For Li2TaNbO6 (R-3), the volume per atom should reach 10.7 Å³, within 0.1 Å³. The task is to find the biaxial strain in the (0001) plane at which this happens. Each run is a MACE-MPA-0 calculation in MACE. The set of possible settings is -2.4, -1.2, 0, +1.2 and +2.4 %, and no others can be run.

The first calculation is at 0 %. The result is 11.0 Å³. So far the result is too high. Since stretching a crystal usually gives it more volume, the next setting should be -1.2 %. The run with -1.2 % gives 10.9 Å³. A straight line through the last two runs reaches the target at about -3.6 %. The nearest available setting is -2.4 %. It gives 10.7 Å³. The search ends here. The setting -2.4 % gives 10.7 Å³, which meets the target.

The following table gives each run in the order of calculation.

```
strain (%)	volume per atom (Å³)
0	11.0
-1.2	10.9
-2.4	10.7
```